## Screening of crystals of space group I-42m for a prescribed mean nearest-neighbour distance

Which of 11 crystals of space group I-42m has a mean nearest-neighbour distance of 2.0561 Å, within 0.0200 Å? Candidates are calculated one after another with PBE in CP2K 2026.2. The candidates are listed with their known mean atomic mass.

| candidate | mean atomic mass (u) |
|---|---|
| Ba6SiGeO10 | 60.3 |
| Li3BiTe4 | 92.5 |
| SrHf2PbO6 | 74.8 |
| SrZr2PbO6 | 57.3 |
| Zr3SnO8 | 43.4 |
| Li3AsTe4 | 75.8 |
| ZrZnCu2Se4 | 74.9 |
| Al2GaInSb4 | 90.7 |
| Li3PTe4 | 70.3 |
| Rb3TaSe4 | 94.2 |
| Li3SbTe4 | 81.6 |

Earlier results for crystals of space group I-42m show that those with a higher mean atomic mass mostly have a larger mean nearest-neighbour distance. This is used to guide the choice of candidates.

The first candidate is Li3AsTe4, with a mean nearest-neighbour distance of 2.6766 Å. The result is too high. SrZr2PbO6, whose mean atomic mass is lower at 57.3 u, follows and gives 2.2260 Å. This is too high, so a crystal with a lower mean atomic mass is taken next: Zr3SnO8, with 43.4 u. It gives 2.0600 Å. The search among the crystals ends here, since this one fulfils the condition.